Among 11 point defects in crystals that contain sulfur, a crystal is sought whose change in volume per atom equals 0.580 %, within 0.100 %. Each candidate is calculated in turn with r2SCAN+D3(BJ) in the unnamed plane-wave code. For each candidate, the distance to the site's neighbours is known from earlier calculations and is given here.

| candidate | crystal structure | defect | mean distance to neighbours (Å) |
|---|---|---|---|
| HfSn3S8 | Cm | Sb-doped, cell of 24 atoms | 2.61 |
| CuSbS2 | Pnma | Au-doped, cell of 32 atoms | 2.48 |
| PtS2 | CdI2 type | 25% V | 2.40 |
| WMoTe2S2 | Cm | Sb-doped, cell of 36 atoms | 2.78 |
| ZnS | P6_3mc | Hg-doped, cell of 48 atoms | 2.50 |
| TaS2 | P6_3/mmc | O-doped, cell of 24 atoms | 2.07 |
| Nb2WMoS8 | Pmm2 | P-doped, cell of 24 atoms | 2.43 |
| HfSnSe2S2 | P3m1 | Te-doped, cell of 24 atoms | 2.85 |
| HfNbSnS6 | P3m1 | Ti-doped, cell of 36 atoms | 2.45 |
| MoSeS | R3m | 25% Cl, −3% biaxial strain in the (0001) plane | 2.47 |
| TiSnSeS3 | P3m1 | Zr-doped, cell of 36 atoms | 2.61 |

Guided by earlier results for point defects in crystals that contain sulfur, in which a larger distance to the site's neighbours mostly came with a larger change in volume per atom, the search picks its candidates accordingly.

First in line is Au-doped CuSbS2. Its calculated change in volume per atom is 1.426 %. A smaller distance to the site's neighbours is needed after this high result, and PtS2 with 25% V, at 2.40 Å, is calculated next, giving −1.857 %. According to a linear estimate from the last two results, the target corresponds to a distance to the site's neighbours of about 2.46 Å. The nearest remaining candidate is Ti-doped HfNbSnS6, at 2.45 Å, which yields −1.285 %. A larger distance to the site's neighbours is needed after this low result, and MoSeS with 25% Cl, at 2.47 Å, is calculated next, giving 0.645 %. In total four runs were needed to find the crystal that was looked for.